The aim here is to find the share of Cl replaced by Br that gives NbCl4 (C2/m) a mean nearest-neighbour distance of 2.38 Å, within 0.01 Å. I ran the calculations with PET-MAD-S 1.6+D3(BJ) in UPET 0.3.1. Runs can be done at 0, 37.5, 62.5, 87.5 and 100 % and at no other setting.

At 100 %, the first run gave 2.53 Å. My first run used a setting at one end of the available range, and its value was already too high. That left only the settings on one side, so I ran 62.5 % next, which gave 2.48 Å. Since the last step helped but fell short, I moved on to 37.5 %, which gave 2.44 Å. The value moved the right way, not far enough. At 0 %, further on, I got 2.38 Å. Since this lies within the tolerance, no further runs were needed. The search took four runs in total.